**Band gap of ZnBeTeSe (Pmm2) as a function of biaxial strain in the (100) plane**

The question considered here is at which biaxial strain in the (100) plane the band gap of ZnBeTeSe (Pmm2) reaches 1.447 eV, to within 0.020 eV. It is answered by calculations with SCAN in GPAW 26.7.0. All structures used here were first relaxed with PBE+D3(BJ). The available settings are restricted to 0, +1.2, +2.4 and +3.6 %, and no intermediate values can be computed.

Starting at 0 %, one obtains 1.729 eV. The first run used a setting at one end of the available range, and its result was too high. Only settings on one side therefore remain, and the next run uses +1.2 %, which gives 1.593 eV. A linear estimate from the last two results places the target near +2.5 %. The run is therefore made at +2.4 %, the closest setting available, and yields 1.461 eV. This value lies within the tolerance, so no further runs are needed.